Let us find the biaxial strain in the (100) plane at which NiPdSiGe (Pmn2_1) reaches a strain normal to the plane of 1.043 %, to within 0.200 %. We try settings one at a time, calculating each with the unnamed plane-wave code at the r2SCAN level. For this exercise, a calculation can be done at -1, -0.5, +0.5 and +1 %, but not in between or beyond these values.

The first run, at -1 %, gives 2.048 %. With the result too high, we use a piece of physics: a crystal that is stretched in a plane usually gets thinner across it. That puts the next setting at -0.5 %, and the calculation gives 1.010 %.

We are within the tolerance now, and the search stops. An interpolation between the runs shows that exactly 1.043 % would come at about -0.516 %.